The question is which of 9 crystals of space group R3m has an elastic constant C44 of 107 GPa, within 3 GPa. The elastic constant C44 is calculated for one candidate at a time with PET-OMat-S in UPET.

Earlier calculations already give the volume per atom for every candidate, as listed here:

```
candidate,volume per atom (Å³)
Ga3In4Sb6As,32.742
TaNb3Co8,12.641
GaInSb2,33.319
Al5As3P2,22.441
ZrTiSiN,14.184
Al4SbAsP2,23.616
Hf2CoCuGe2,17.043
Mn2CdPdSb2,22.685
CrCd2FePt2,20.586
```

Earlier results for crystals of space group R3m show that those with a larger volume per atom mostly have a lower elastic constant C44, which helps guide the choice of the next candidate.

CrCd2FePt2 was calculated first and gives an elastic constant C44 of 10 GPa.

The result is too low, so a crystal whose volume per atom is smaller comes next. That is TaNb3Co8 (12.641 Å³), which gives 105 GPa.

This crystal fits the requirement, so no further candidates need to be checked.